Search over 11 films that contain tellurium for an electron affinity of 3.414 eV within 0.040 eV. Method: PBEsol in Quantum ESPRESSO 7.5, one candidate per run.

Each candidate's band gap, taken from earlier calculations, is listed below.

```
candidate           crystal structure                     film  band gap (eV)
HgTe(10-10)                  wurtzite                   16.0 Å          0.155
MgZnTe2(11-20)                    R3m                    6.6 Å          1.796
LaTeF(100)                     P4/nmm                    8.5 Å          1.435
Ge3SnTe4(010)                      Cm                    6.3 Å          0.302
Cd5Te4Se(11-20)                   R3m                    6.8 Å          1.444
Cs2Te(001)                       Pnma                   17.1 Å          1.759
Na3PTeS3(001)                       –  14 Å, Te at the surface          1.629
MgCdTeS(11-20)                   P3m1                    4.3 Å          2.650
ZnCd4Te5(11-20)                   R3m                    9.1 Å          1.478
Zn4Te2SeS(11-20)                 P3m1                    6.1 Å          2.185
Cd2Hg2Te3Se(11-20)               P3m1                   11.3 Å          0.802
```

Guide: for films that contain tellurium, earlier results show a smaller electron affinity mostly where the band gap is larger. First: Cd5Te4Se(11-20), giving 3.864 eV. Too high. Next is MgZnTe2(11-20), whose band gap is larger (1.796 eV). Result: 3.645 eV. By a straight line through the last two results, the target lies at a band gap of about 2.167 eV, so Zn4Te2SeS(11-20) (2.185 eV) is next: 3.434 eV. This crystal is therefore the answer, found after three runs.